There are 12 crystals of three elements to choose from. We look for one with a formation energy of −3.32 eV/atom, within 0.07 eV/atom, calculating one candidate at a time with PBEsol in Quantum ESPRESSO. Previous calculations supply the mean nearest-neighbour distance for all candidates. They are listed below.

```
candidate     structure  mean nearest-neighbour distance (Å)
Y2TeSe2           I-4m2                                 2.78
Y3ZnTl2           P-3m1                                 3.12
KAlF4            P4/mbm                                 1.97
Au2PbP2            Cmcm                                 2.39
Na6TeC            P-6m2                                 2.69
CaTlBi     half-Heusler                                 3.20
InAuTe         P6_3/mmc                                 2.96
MgAl2Se4         spinel                                 2.55
Hf2Mo3N5         I4/mmm                                 2.13
Ga7AsP6              Cm                                 2.36
BaBiO3            Fm-3m                                 2.33
NbCr2N3            Immm                                 2.04
```

The choice is guided by a trend seen in earlier results for crystals of three elements. In these, the formation energy is mostly higher where the mean nearest-neighbour distance is larger.

1. Starting with BaBiO3, we obtain −1.83 eV/atom.
2. The result exceeds the target. We therefore turn to KAlF4, whose mean nearest-neighbour distance of 1.97 Å is smaller. Its value is −3.36 eV/atom.

This value is close enough to the target of −3.32 eV/atom. The search among the crystals ends here.